This section looks for a change in volume per atom of 5.2 %, within 0.3 %, among 13 phosphorus-doped crystals. We compute the change in volume per atom of each candidate separately, with PBE in VASP.

The following table lists the distance to the site's neighbours of the candidates. All values come from earlier calculations.

| candidate | crystal structure | defect | mean distance to neighbours (Å) |
|---|---|---|---|
| Mg2Se3C2O3 | C2 | P-doped, cell of 30 atoms | 1.696 |
| ZnS | R3m | P-doped, cell of 32 atoms | 2.338 |
| MgZnTe2 | P-4m2 | P-doped, cell of 32 atoms | 2.423 |
| Si13Ge | R3m | P-doped, cell of 42 atoms | 2.357 |
| Si7C | P-43m | P-doped, cell of 32 atoms | 2.399 |
| WB2 | P6_3/mmc | P-doped, cell of 48 atoms | 1.864 |
| K2Si2Pb2O7 | P-3 | P-doped, cell of 26 atoms | 2.348 |
| Hf3TiN4 | I4/mmm | P-doped, cell of 32 atoms | 2.420 |
| Cu4SbAs | P4mm | P-doped, +2.25% biaxial strain in the (001) plane, cell of 24 atoms | 2.634 |
| Al2GaN3 | Cm | P-doped, cell of 36 atoms | 2.223 |
| Si3SnC4 | P3m1 | P-doped, cell of 32 atoms | 2.292 |
| ZrHfAs2 | P-6m2 | P-doped, cell of 32 atoms | 2.735 |
| TeS3 | Im-3m | P-doped, cell of 32 atoms | 2.496 |

Earlier work on phosphorus-doped crystals shows a trend. A larger distance to the site's neighbours mostly comes with a smaller change in volume per atom. The next candidate is chosen with this in mind.

For P-doped WB2, the first candidate, the change in volume per atom is 1.8 %. The result is too low. We turn to a smaller distance to the site's neighbours and choose P-doped Mg2Se3C2O3 (1.696 Å). It yields 5.4 %. The crystal matches the target within the tolerance. The search ends.